Finding the biaxial strain in the (001) plane at which NbV2In (Ama2) has a desired density

Calculations with PET-OMat-S in UPET were used to locate the biaxial strain in the (001) plane at which the density of NbV2In (Ama2) came to 7.72 g/cm³, within 0.01 g/cm³. Only the settings -1.5, -0.75, 0, +0.75 and +1.5 % were available for the calculations.

The first run, at 0 %, gave 7.68 g/cm³. The next step followed from the fact that stretching a crystal usually lowers its density. Given that the value so far was too low, −0.75 % was evaluated and produced 7.73 g/cm³. At −0.75 %, the 7.73 g/cm³ obtained met the target. The search required two runs. Interpolation between the runs indicated that exactly 7.72 g/cm³ would be reached at about −0.600 %.